To find which of 11 crystals of space group P6/mmm reaches a density of 8.8 g/cm³ (within 0.3 g/cm³), I calculated candidates one after the other using PBEsol in GPAW.

Below is the mean atomic mass of each candidate, which was known beforehand.

```
candidate	mean atomic mass (u)
Hf	178.5
TiB2	23.2
LaAl3Pd2	72.1
WB2	68.5
TiCo6Ge6	64.4
LaSi2	65.0
LuCo3B2	62.2
Hf4Sn3	152.9
Zn	65.4
CaPd5	95.4
CrB2	24.5
```

Among crystals of space group P6/mmm, a higher mean atomic mass has mostly gone with a higher density in earlier results. That steered which candidate I picked next. I started with LaAl3Pd2, which gave 6.6 g/cm³. The value was below the target. Going to a higher mean atomic mass meant Hf4Sn3, at 152.9 u, which gave 11.8 g/cm³. A straight line through the last two results puts the target at a mean atomic mass of about 106.3 u. Of the candidates left, CaPd5 comes nearest (95.4 u), and it gave 9.0 g/cm³. The target is met by CaPd5, with 9.0 g/cm³, and the search needed three runs.